## Selection by longitudinal speed of sound among crystals of three elements

The aim is to find which of 17 crystals of three elements has a longitudinal speed of sound of 2.3 km/s, within 0.2 km/s. The longitudinal speed of sound is calculated for one candidate at a time with SevenNet-l3i5+D3(BJ) in SevenNet 0.13.0.

Values of volume per atom from earlier calculations are available for all candidates and are given below.

```
candidate   structure  volume per atom (Å³)
HfZnO3           C2/m                 12.46
ZrSi5N8          R-3m                  9.16
ZrHf3O8            P1                 11.61
ScIn3O6           R-3                 12.71
GaIn3N4         P-43m                 14.63
HfTiSe4            Pc                 21.02
SrSnO2         P2_1/c                 17.13
Al2AsP          P-4m2                 21.37
Li9Bi2Sb         Immm                 17.37
AlIn2N3          P3m1                 13.95
TiGe2O6            C2                 15.15
Na3SbTe4        I-43m                 29.38
LiGaSe2         I-42d                 22.76
TiSnO3           P4mm                 13.32
Ba2Hf7Se16        R-3                 25.49
ZnSiN2            R3m                 10.47
Rb3W2Cl9     P6_3/mmc                 26.72
```

Earlier results for crystals of three elements show that a larger volume per atom mostly goes with a lower longitudinal speed of sound. This tendency guided the choice of candidates.

The first candidate is ZrSi5N8, with a calculated longitudinal speed of sound of 10.6 km/s.

This result is too high, so a crystal with a larger volume per atom is taken next: Na3SbTe4, with 29.38 Å³. It gives 1.8 km/s.

The straight line through the two latest results indicates a volume per atom of about 28.23 Å³. Among those left, Rb3W2Cl9, at 26.72 Å³, is nearest. It yields 2.4 km/s.

As the result lies within the tolerance, the search ended with this crystal.